# Finding a crystal of the required band gap among crystals of space group P3m1

The question is which of 10 crystals of space group P3m1 has a band gap of 4.1 eV, to within 0.2 eV. The band gap is calculated for one candidate at a time with HSE06 in VASP. These runs used structures relaxed previously with PBE.

The mean atomic mass of every candidate is already known and is listed below.

```
candidate,mean atomic mass (u)
Si2Sn,58.29
MgZnHgTe3,112.18
In3SbPN,85.20
SiC3,16.03
BaSr2Ti2SnO9,44.73
CsRbHfF6,56.76
AuBiTe2,165.29
Cd3HgSe2S2,94.99
Zn5PbSe3S3,72.27
BaCd2TeC,100.35
```

Previous results suggest that, for crystals of space group P3m1, the band gap is mostly smaller where the mean atomic mass is higher. Candidates are picked with this in mind.

1. First up is Zn5PbSe3S3, which gives 1.5 eV.
2. As the result is below the target, the next candidate should have a lower mean atomic mass. BaSr2Ti2SnO9, at 44.73 u, comes out at 4.0 eV.

This crystal meets the target of 4.1 eV, so no further candidates need checking.